Which of 12 crystals of four elements has a mean nearest-neighbour distance of 2.268 Å within 0.020 Å? Mean nearest-neighbour distance is calculated one candidate at a time with BLYP in VASP. Already known mean atomic mass per candidate:

| candidate | mean atomic mass (u) |
|---|---|
| Ba2MgWO6 (Fm-3m) | 57.88 |
| Y3ZnTlP4 (P-43m) | 73.37 |
| HfMoCN (R3m) | 75.11 |
| TiGe2SnO6 (P4/mmm) | 40.78 |
| Li2Zn2AsP (P-4m2) | 41.76 |
| Ti3TaSi2Ge2 (Pmmm) | 65.75 |
| Mg3ZnCd2O6 (Pm) | 38.26 |
| LaYRh6Sn4 (P6/mmm) | 110.01 |
| ZnFeCoSi (F-43m) | 52.06 |
| SrCaZr2O6 (P4/mmm) | 40.61 |
| Mg4TeSe2S (Cm) | 51.85 |
| ZrHfCN (P4/mmm) | 73.93 |

Among crystals of four elements, those with a higher mean atomic mass have mostly had a larger mean nearest-neighbour distance in earlier results, which guides the search. For Ti3TaSi2Ge2, the first candidate, mean nearest-neighbour distance is 2.636 Å. The value is above the target, so the next candidate has a lower mean atomic mass. This is Mg3ZnCd2O6 (38.26 u), which gives 2.040 Å. Linear estimate: mean atomic mass of about 48.78 u. Closest remaining candidate Mg4TeSe2S (51.85 u) gives 2.588 Å. A straight line through the last two results puts the target at a mean atomic mass of about 43.91 u. Nearest among those left is Li2Zn2AsP (41.76 u), giving 2.571 Å. Above the target, so a lower mean atomic mass is tried next. SrCaZr2O6, at 40.61 u, gives 2.262 Å. Close enough to 2.268 Å, so this is the crystal sought.